Aim of these runs: find the biaxial strain in the (0001) plane at which the volume per atom of NiSb (NiAs type) comes to 17.899 Å³ within 0.030 Å³. Method: PBE, program: VASP. My calculations are restricted to -1.5, -0.75, 0, +0.75 and +1.5 %, so the answer has to come from those runs.

The first setting I try is 0 %. Result: 17.606 Å³. The last result is too low, and stretching a crystal usually gives it more volume. I therefore chose +1.5 % as the next setting. Result: 17.912 Å³. That is inside the tolerance, and I need no further runs. From interpolation between the runs, 17.899 Å³ itself would fall at about +1.436 %.